The question is this. At what pressure does the lattice parameter c of ZrTi2Pb3O9 (Cmmm) reach 3.966 Å, within 0.003 Å? We answer it with PBEsol calculations in the unnamed plane-wave code. We can only run the calculations at 0, 2.5, 5 and 7.5 GPa.

Run one, at 0 GPa, returns 4.017 Å. The current value is too high. It is known that pressure usually shortens the lattice parameters. This points towards 2.5 GPa, which gives 4.000 Å. A straight line through the last two runs reaches the target at about 7.5 GPa. The nearest setting available is 7.5 GPa. It gives 3.967 Å. That lies within the tolerance. The search is complete after three runs.